The target is a formation energy of -0.36 eV/atom, with a tolerance of 0.07 eV/atom. The candidates are 11 crystals that contain aluminium. The formation energy comes from LDA calculations in VASP 6.6.1, one crystal at a time. Below is the volume per atom for every candidate. These values were calculated earlier.

| candidate | structure | volume per atom (Å³) |
|---|---|---|
| AlCu2Ag | F-43m | 13.08 |
| YAl3O6 | R3 | 9.38 |
| TaAl3 | I4/mmm | 15.29 |
| Ce3Al | Cu3Au type | 23.00 |
| TiAl2Pt | P4/mmm | 14.74 |
| GaAlAs2 | R3m | 22.30 |
| ScAlGaN3 | P3m1 | 9.43 |
| Al4Ni2AgRh | P4/mmm | 12.84 |
| AlCu | Pmma | 12.62 |
| AlGa5AsP5 | Cm | 20.27 |
| AlN | zinc blende | 10.30 |

The choice is guided by earlier results for crystals that contain aluminium. In these, a larger volume per atom mostly comes with a higher formation energy.

The first run is for YAl3O6. Its formation energy is -3.55 eV/atom.

Below the target. The search turns to Ce3Al, whose volume per atom is 23.00 Å³, a larger value. Its result is -0.09 eV/atom.

A linear estimate from the last two results gives a volume per atom of about 21.94 Å³. The closest remaining candidate is GaAlAs2, at 22.30 Å³. The result is -0.39 eV/atom.

That is close enough to -0.36 eV/atom. This crystal is the one looked for.